### ZrGeO4 (P2_1/m): adjusting the strain along [010] under uniaxial stress to obtain a set transverse strain

I wanted to know at which strain along [010] under uniaxial stress the transverse strain of ZrGeO4 (P2_1/m) would come to 0.31 %, within 0.03 %. This was worked out with SevenNet-l3i5 calculations in SevenNet 0.13.0. For this question, the available settings were -2, -1, +1 and +2 %, and each run used one of these values.

A first run was made at −1 %. It gave 0.14 %.

At this point the value was too low. From physics, a crystal that is stretched in one direction usually shrinks across it. Following this, −2 % was run next and gave 0.32 %.

The result was within the tolerance, and the search ended here after two runs.

Interpolating between the runs, exactly 0.31 % would have been reached at about −1.94 %.